## Searching crystals of space group R-3m that contain oxygen for a wanted band gap

To find which of 13 crystals of space group R-3m that contain oxygen has a band gap of 8.31 eV within 0.10 eV, we run mBJ calculations in VASP 6.6.1, one candidate at a time. Before these calculations, all structures were relaxed with PBEsol.

For guidance, the table below gives the known mean atomic mass of every candidate.

| candidate | mean atomic mass (u) |
|---|---|
| MgNiO2 | 29 |
| Mg5Zn2O7 | 26 |
| KNaI2O8 | 37 |
| Mg3ZnSn2O8 | 36 |
| Zn2Al3GaO8 | 29 |
| Mg6ZnO7 | 23 |
| LiGaO2 | 27 |
| LiAlO2 | 16 |
| LaOF | 58 |
| Mg2ZnCdO4 | 36 |
| ZrHfO4 | 56 |
| CuRhO2 | 50 |
| LiCoO2 | 24 |

For crystals of space group R-3m that contain oxygen, a higher mean atomic mass has mostly gone along with a smaller band gap in earlier results. That trend guides which candidate to try. The first candidate is Mg5Zn2O7, with a band gap of 5.12 eV. The last result is too low, which points to a crystal with a lower mean atomic mass. For LiAlO2, with 16 u, we get 8.37 eV. That makes it the crystal the search was after, and it ends after two runs.